Finding the biaxial strain in the (10-10) plane that gives Na2BrCl (R-3m) a chosen volume per atom

At which biaxial strain in the (10-10) plane does Na2BrCl (R-3m) reach a volume per atom of 25.75 Å³, within 0.05 Å³? We determine this by PBE calculations with VASP 6.6.1. The runs can only be carried out at the following settings: -1, 0, +1 and +2 %.

We begin with 0 %, which yields 25.10 Å³.
Known from physics: stretching a crystal usually gives it more volume. With the current value too low, the search moves to +1 % and obtains 25.41 Å³.
A straight line through the two latest points gives about +2.1 %. We run the nearest available setting, +2 %, and get 25.73 Å³.
That is close enough to the target, and no further run is needed.